Determination of the biaxial strain in the (001) plane at which Si11Ge5 (Pm) attains a prescribed mean nearest-neighbour distance

This problem asks for the biaxial strain in the (001) plane that brings the mean nearest-neighbour distance of Si11Ge5 (Pm) to 2.3766 Å, within 0.0009 Å. Each run is a PBEsol calculation in GPAW. Calculations can be carried out only at the following settings: -1, -0.5, 0, +0.5 and +1 %.

A first run is made at 0 %. It gives 2.3726 Å. It is known that stretching a crystal usually moves its atoms apart. As the value so far is too low, the next setting lies on the side this indicates, and the run at +1 % gives 2.3814 Å. Taking the last two runs and assuming a straight line, the target is expected near +0.45 %. The nearest possible setting is +0.5 %, and it gives 2.3770 Å. The target is thus met within the tolerance, and the search concludes after three runs.